Target: a strain normal to the plane of 1.747 % for HfSnS4 (Cmmm), within 0.200 %. Setting: biaxial strain in the (001) plane. Method: PBE in VASP. Calculations are available only at -2, -1, +1 and +2 %.

The search begins at +2 %, with a result of -1.370 %.

The current result is too low. It is known that a crystal that is stretched in a plane usually gets thinner across it. The search therefore moves to +1 %, which gives -0.728 %.

Drawing a straight line through the last two results points to about -2.9 %. At the nearest setting, -2 %, the result is 1.707 %.

This value is close enough to 1.747 %. The search is complete after three runs.